The question here is which of 15 crystals of 5 elements has a band gap of 5.023 eV, within 0.200 eV, where the band gap is calculated with HSE06@PBE in GPAW 26.7.0 one candidate at a time. Before these calculations, all structures were relaxed with r2SCAN. We already have the mean atomic mass for all candidates, and it is listed here.

| candidate | mean atomic mass (u) |
|---|---|
| Cs2BaSnBr2Cl4 (I4/mmm) | 82.3 |
| CsRbPdBr5Cl (Imm2) | 84.4 |
| Na4MgZnSi2O8 (P1) | 22.9 |
| AlGaIn3As3P2 (Cm) | 72.8 |
| CdSiGeSnO7 (P1) | 40.3 |
| KPH2SeO3 (Cm) | 24.9 |
| BaSrH3Se6N (P-62c) | 59.7 |
| Al3GaIn2Sb5As (Cm) | 88.7 |
| ZrHfSiGeO8 (I-4) | 41.5 |
| SnH5CI3N2 (Amm2) | 45.4 |
| K2SnBiAsS6 (P3) | 61.2 |
| CsRbSnI5F (Imm2) | 110.1 |
| RbZn2BO3F2 (R32) | 34.8 |
| KSrZrNbO6 (P4_2/mmc) | 40.7 |
| Ba3SrCa2Mo2O12 (P-4m2) | 48.2 |

Among crystals of 5 elements, a higher mean atomic mass has mostly gone together with a smaller band gap in earlier results. We use this to choose the next candidate. The first candidate is CdSiGeSnO7, and its band gap comes out as 4.140 eV. Because the result is too low, we choose KPH2SeO3 next, whose mean atomic mass of 24.9 u is lower. Its value is 5.135 eV. Since the result agrees with the target value, 5.023 eV, within the tolerance, this is the crystal we wanted.